# Search over biaxial strain in the (001) plane for a set volume per atom in Hf2Ti2VN5 (I4/mmm)

For Hf2Ti2VN5 (I4/mmm), the question is which biaxial strain in the (001) plane gives a volume per atom of 10.604 Å³, to within 0.020 Å³. It is answered with MACE-MPA-0 calculations in MACE 0.3.16. Runs can be performed only at -1, 0, +1 and +2 %.

The search starts at −1 %, which gives 10.335 Å³. Current value: too low. As stretching a crystal usually gives it more volume, the search turns to 0 %, which returns 10.460 Å³.

A linear estimate from the last two runs puts the target near +1.2 %. The closest setting available, +1 %, gives 10.595 Å³. This is within the tolerance, so the search ends.